For ScIn3O6 (R3), the question is which share of In replaced by Al gives an elastic constant C11 of 415 GPa, within 6 GPa. Calculations with PBEsol, run in VASP, are used to answer it. For this question, results exist at 0, 33.3, 66.7 and 100 % only.

A first calculation at 33.3 % yields 321 GPa.

This is too low, and with only one run it is not yet clear which way to go. A second run is therefore made at 100 %, giving 411 GPa. That result is close enough to the target of 415 GPa, and no further runs are needed.